Finding the biaxial strain in the plane normal to [111] that gives C (diamond) a set minimum direct gap

Goal: a minimum direct gap of 5.68 eV ± 0.02 eV for C (diamond), by varying the biaxial strain in the plane normal to [111]. Calculations: r2SCAN, the unnamed code. The calculations can be run at 0, +0.42, +0.83, +1.25, +1.67, +2.08 and +2.5 % and at no other setting.

At 0 %: 5.90 eV. With the extreme setting the value is too high, which leaves settings on one side only. +0.83 % comes next and gives 5.76 eV. Drawing a straight line through the last two results gives roughly +1.30 %. The closest setting, +1.25 %, yields 5.69 eV. This matches 5.68 eV within the tolerance. The search ends after three runs.